The aim is to find the biaxial strain in the (001) plane at which LiInTeO (Pmm2) has a Fermi velocity of 4.745 ×10⁵ m/s, to within 0.040 ×10⁵ m/s. Calculations were performed with LDA using Quantum ESPRESSO. The search is restricted to the computed settings, namely -1.6, -0.8, 0, +0.8 and +1.6 %.

The run at −1.6 %, the first of the series, gives 5.006 ×10⁵ m/s. The search began at the end of the range of settings. That result exceeded the target, which leaves settings in only one direction. Accordingly, −0.8 % followed, with a result of 4.830 ×10⁵ m/s. The previous step approached the target without reaching it. A run further on, at +0.8 %, yields 4.448 ×10⁵ m/s. With the target enclosed by the runs at −0.8 % and +0.8 %, the next calculation is at 0 %, which gives 4.640 ×10⁵ m/s. Between the adjacent settings −0.8 % and 0 % the result passes 4.745 ×10⁵ m/s, but neither setting gives a value within the tolerance. The best available is −0.8 %, which gives 4.830 ×10⁵ m/s. Interpolating linearly between the two suggests that the target would be reached near −0.44 %.